At what biaxial strain in the (0001) plane does the minimum optical phonon frequency of NbN (WC type) reach 532.7 cm⁻¹, within 1.0 cm⁻¹? We answer this with PBE calculations in the unnamed plane-wave code. The settings open to us are limited to -2.4, -1.6, -0.8 and 0 %.

At -1.6 % the result is 523.2 cm⁻¹.

The value lies below the target, so a second point at -2.4 % was calculated to fix the direction. It gives 532.0 cm⁻¹. Close enough to 532.7 cm⁻¹, so the search is complete.